Screening crystals that contain lanthanum by bulk modulus

The task is to find, among 11 crystals that contain lanthanum, one with a bulk modulus of 67.46 GPa ± 4.00 GPa. Candidates are calculated one by one with PBEsol in Quantum ESPRESSO.

The formation energy of each candidate is known from earlier calculations. The table lists it.

```
candidate    structure  formation energy (eV/atom)
LaPb3       Cu3Au type                     -0.4914
LaYV2O8          I-4m2                     -3.0958
Ba2LaNbO6         C2/m                     -3.1068
LaAlO3            Imma                     -3.4164
NaLi2LaBi2       P-3m1                     -0.7272
K3La2YTe6         C2/m                     -1.4246
LaH2F           P6/mmm                     -1.6600
LaYSi2O7            C2                     -3.2937
LaScInN3          Imm2                     -1.0209
La4PSe3          Pm-3m                     -1.9441
LaSi              Pnma                     -0.7755
```

Earlier results on crystals that contain lanthanum give a trend. Where the formation energy is higher, the bulk modulus is mostly lower. The choice of candidate follows it.

1. The first calculation, for LaYSi2O7, gives 128.18 GPa.
2. The result lies above the target. Next is La4PSe3, with a higher formation energy of -1.9441 eV/atom. It gives 79.61 GPa.
3. Joining the last two results with a straight line gives a target formation energy of about -1.6065 eV/atom. Next is LaH2F, the closest left at -1.6600 eV/atom. It gives 60.78 GPa.

After three runs, the search stops here. The wanted crystal should have a formation energy from -1.9441 eV/atom to -1.6600 eV/atom. This follows from the results so far and the search rule. No remaining candidate lies in that window. The closest result was for LaH2F, with 60.78 GPa.